# Finding the biaxial strain in the (001) plane that gives InP (zinc blende) a target mean nearest-neighbour distance

The target is a mean nearest-neighbour distance of 2.576 Å for InP (zinc blende), within 0.001 Å. We calculate with PBE in VASP to locate the biaxial strain in the (001) plane that gives it. Runs are available at -0.5, 0, +0.5 and +1 % and at no other setting.

Our first run uses 0 % and returns 2.580 Å.

It is known that stretching a crystal usually moves its atoms apart. As the present result is too high, the search continues with −0.5 % and finds 2.576 Å.

The value is close enough to the target, so the search concludes after two runs.